# Screening crystals that contain sodium by formation energy

The task is to identify which of 15 crystals that contain sodium has a formation energy within 0.0900 eV/atom of -1.9366 eV/atom, calculating the formation energy with r2SCAN in VASP for one candidate at a time. The following table gives the known mean atomic mass of every candidate.

| candidate | mean atomic mass (u) |
|---|---|
| Na3AgGe2S6 (P1) | 43 |
| K5NaSe3 (P-62m) | 51 |
| Ba2NaLiPd2H6 (P-3m1) | 44 |
| NaVMnF6 (P4_2nm) | 27 |
| Na2WSnO6 (R-3) | 44 |
| NaHg (Cmcm) | 112 |
| Na3Sb (P6_3/mmc) | 48 |
| Cs2NaLaCl6 (P4/mmm) | 64 |
| NaCdCO3F (P-6m2) | 31 |
| KNa2AsO4 (I-42m) | 28 |
| Na3Ag3As2 (R-3m) | 68 |
| Na6BiAs (P4/mmm) | 53 |
| Na6SbPTe8 (Amm2) | 82 |
| NaHg (CsCl type) | 112 |
| NaSbO3 (Pnma) | 39 |

Earlier results for crystals that contain sodium show that those with a higher mean atomic mass mostly have a higher formation energy. This guides the choice of candidates. The search begins with Na3Sb, which gives -0.5762 eV/atom. The result exceeds the target. Moving to a lower mean atomic mass, we take NaVMnF6 (27 u), which gives -3.1100 eV/atom. Linear estimate from the last two results: a mean atomic mass of about 37 u. Nearest remaining candidate: NaSbO3 (39 u). Result: -1.8085 eV/atom. Since the value is above the target, the next candidate has a lower mean atomic mass: NaCdCO3F at 31 u, giving -1.8552 eV/atom. This crystal fits the requirement within the tolerance, which completes the search after four runs.